The question was at which pressure Hg2GeSnO5 (P3m1) would have a volume per atom of 14.485 Å³, to within 0.050 Å³. Calculations with r2SCAN+D3(BJ) in VASP were used to answer it. We were able to run the calculations at 0, 1.5, 3 and 4.5 GPa and at no other settings.

A first run was made at 1.5 GPa. It gave 14.026 Å³. At this point the value was too low. From physics, pressure lowers the volume per atom. Following this, 0 GPa was run next and gave 14.514 Å³. This was within the tolerance of the target, so the search ended. By interpolating between the runs, I estimated that exactly 14.485 Å³ would be reached at about 0.09 GPa.